The task is to find, among 12 crystals that contain sodium, a crystal whose effective hole mass is 1.76 mₑ, allowing a deviation of 0.05 mₑ. We calculate the candidates one after another with PBE in the unnamed plane-wave code. Earlier calculations have already given the minimum direct gap of every candidate. These values are collected in the following table.

| candidate | structure | minimum direct gap (eV) |
|---|---|---|
| NaLuTi2O6 | Amm2 | 2.9 |
| Na3AuI4 | R-3m | 1.4 |
| NaGaF4 | I-4m2 | 4.7 |
| Ba2NaTlI6 | P4/mmm | 2.6 |
| Cs2NaPb3I9 | P-3m1 | 1.5 |
| Na2Nb2Se3O3 | R3 | 0.8 |
| KNaH2S2 | Pm | 2.9 |
| Na2Ta2S3O3 | R3 | 1.3 |
| Ba2NaTa3O10 | P4/mmm | 2.5 |
| NaYZr2O6 | Amm2 | 3.9 |
| K3Na2Br5 | I4/mmm | 4.0 |
| NaLuSeS | I4_1md | 2.0 |

Among crystals that contain sodium, a larger minimum direct gap has mostly gone together with a larger effective hole mass in earlier results. This helps us decide which candidate to try next.

Our starting candidate is Na2Nb2Se3O3, whose effective hole mass is found to be 0.63 mₑ.

This is too low, so we next choose a crystal with a larger minimum direct gap: Ba2NaTlI6, whose minimum direct gap is 2.6 eV. It gives 1.79 mₑ.

This crystal therefore meets the target of 1.76 mₑ, and the search is complete. It took two runs.